## Matching a wanted longitudinal speed of sound within crystals of space group Cmmm: a computational search

Which of 10 crystals of space group Cmmm has a longitudinal speed of sound of 5.0 km/s, within 0.2 km/s? We calculate the longitudinal speed of sound one candidate at a time with MACE-MPA-0 in MACE. Earlier calculations give the mean nearest-neighbour distance of each candidate, listed below.

```
candidate  mean nearest-neighbour distance (Å)
TiTa2NbO8                                2.010
HfSn3Se8                                 2.767
GdCoNi4                                  2.483
ScAsO4                                   1.895
MnNi2Pt                                  2.614
Mg5ZnO6                                  2.124
ScPO4                                    1.767
LaNi2Pd3                                 2.660
ZrHf2NbO8                                2.084
ScSbO4                                   2.020
```

Among crystals of space group Cmmm, a larger mean nearest-neighbour distance has mostly gone with a lower longitudinal speed of sound in earlier results. We use this to pick candidates.

The first candidate is ScPO4, with a longitudinal speed of sound of 9.7 km/s. The value is above the target. The next candidate should have a larger mean nearest-neighbour distance. MnNi2Pt has 2.614 Å, and it gives 5.1 km/s. This is the crystal we were after, which completes the search.